Among 11 crystals that contain germanium, we look for one with a mean nearest-neighbour distance of 2.4710 Å, to within 0.0100 Å. Calculations use MS-B86bl in VASP 6.6.1, one candidate per run.

For each candidate, the mean atomic mass is known in advance:

```
candidate             mean atomic mass (u)
HfGe (Cmcm)                          125.6
HfNiGe (P6_3mc)                      103.3
FeSiGe (I4/mmm)                       52.2
ZrNiGe (P6_3mc)                       74.2
TiGe (Cmcm)                           60.2
NbNiGe (P6_3mc)                       74.7
Zn2Ge (antifluorite)                  67.8
SiGe (P3m1)                           50.4
GeBi2Te2Se2 (R-3m)                   129.1
SiGe6O8 (F-43m)                       39.5
MgGeP2 (I-42d)                        39.7
```

Among crystals that contain germanium, a higher mean atomic mass has mostly gone with a larger mean nearest-neighbour distance in earlier results, and this guides which candidate we try. We start with SiGe6O8. Its mean nearest-neighbour distance comes out as 1.8342 Å. That's too low, so next is a crystal with a higher mean atomic mass: HfGe, at 125.6 u. It gives 2.6450 Å. Drawing a straight line through the two latest results gives a mean atomic mass of about 107.1 u. We take HfNiGe, at 103.3 u the closest of those left, and get 2.4805 Å. This crystal meets the target, and the search ends after three runs.